Which of 8 films with (11-20) faces has a surface energy of 2.70 J/m², to within 0.10 J/m²? To answer this, candidates are calculated one after another with PET-MAD-S 1.6 in UPET. The mean nearest-neighbour distance of each candidate is known from earlier calculations and is listed below.

```
candidate          crystal structure    film  mean nearest-neighbour distance (Å)
CaAlAs(11-20)                   P3m1   9.9 Å                               2.6744
AlAg(11-20)                     R-3m  13.3 Å                               2.7517
La2Au2SnAs(11-20)              P-6m2   9.4 Å                               2.8069
TiTaAlC(11-20)                P6_3mc   6.1 Å                               2.2270
Al3Cu3Ag(11-20)                  R3m   6.9 Å                               2.5516
CdPbSeS(11-20)                  P3m1   8.1 Å                               2.6215
GeSnTeSe(11-20)                  R3m   4.2 Å                               2.6838
GaAlSb2(11-20)                   R3m   8.7 Å                               2.6498
```

In earlier results for films with (11-20) faces, the crystals with a larger mean nearest-neighbour distance mostly have a lower surface energy. The search makes use of this. GeSnTeSe(11-20) is calculated first. Its surface energy is 0.21 J/m². As the result falls short of the target, the next candidate should have a smaller mean nearest-neighbour distance. TiTaAlC(11-20), at 2.2270 Å, is chosen and yields 2.81 J/m². As the result exceeds the target, the next candidate should have a larger mean nearest-neighbour distance. Al3Cu3Ag(11-20), at 2.5516 Å, is chosen and yields 1.24 J/m². On the basis of the results so far and the rule that guided the search, the wanted crystal should have a mean nearest-neighbour distance between 2.2270 Å and 2.5516 Å. None of the remaining untried candidates lies in that range, so the search ends here without a match. The closest result was that of TiTaAlC(11-20), with 2.81 J/m².